Among 10 crystals of the Cu3Au type, we look for an elastic constant C44 of 92.12 GPa, within 3.00 GPa, and run LDA in VASP 6.6.1 on one candidate at a time. Earlier calculations give the formation energy of each candidate, as the table lists.

| candidate | formation energy (eV/atom) |
|---|---|
| Fe3Ag | 0.3854 |
| LaGe3 | -0.5100 |
| ZnFe3 | 0.0405 |
| Ni3Pd | 0.0454 |
| VZn3 | -0.0766 |
| InAg3 | -0.0563 |
| HfZn3 | -0.2141 |
| Fe3Au | 0.1824 |
| TiZn3 | -0.2235 |
| Al3Cu | -0.0355 |

Earlier results for crystals of the Cu3Au type show that those with a higher formation energy mostly have a higher elastic constant C44. This guides the choice of candidates.

The first candidate is ZnFe3, and its elastic constant C44 comes out as 139.98 GPa. Since the value lies above the target, we choose a lower formation energy and calculate TiZn3 (-0.2235 eV/atom), which gives 90.23 GPa. It is the crystal the search is after, so no further candidate is checked.